We have been working through 9 crystals that contain arsenic to find one with a minimum direct gap of 2.94 eV, within 0.08 eV, by calculating the minimum direct gap of each candidate in turn with HSE06@PBE in GPAW. The structures used here were relaxed beforehand with PBE. The mean atomic mass of every candidate is already known and is listed in the table below.

| candidate | mean atomic mass (u) |
|---|---|
| Mg2As2O7 (C2/m) | 28 |
| Ga5InAsP5 (P3m1) | 58 |
| Al5Sb2As2P (Cm) | 56 |
| Al8GaInAs10 (Cm) | 57 |
| Ga2In3As2P3 (Cm) | 73 |
| Ca3BAsO3 (P6_3/mmc) | 32 |
| Al3As2N (I-4m2) | 41 |
| Al6Sb2AsP3 (C2) | 48 |
| Al3Sb2As (P-4m2) | 67 |

For crystals that contain arsenic, previous results indicate that the minimum direct gap tends to be smaller where the mean atomic mass is higher, and the choice of the next candidate followed this trend.

The first candidate was Al3Sb2As, whose minimum direct gap came out as 1.38 eV. Since the value lay below the target, the next candidate was Al6Sb2AsP3, which has a lower mean atomic mass of 48 u, and its calculation returned 1.50 eV. As that fell short of the target, Ca3BAsO3 followed, a crystal with a lower mean atomic mass (32 u), and it gave 2.92 eV. This is the crystal that was sought, so the search ended here after three runs.